Target: an in-plane stress of 2.251 GPa (within 0.400 GPa) for TiTaMo4 (P2/m). The biaxial strain in the (001) plane is varied and each setting is calculated with PET-OMAD-S in UPET 0.3.1. The answer is limited to the computed settings, which are -1.5, -0.75, +0.75 and +1.5 %.

First run: −1.5 %, giving −4.414 GPa. The value so far is too low. Since more stretching needs more tensile stress, the next run uses +0.75 %, which gives 2.127 GPa. The result lies within the tolerance, and the search stops here.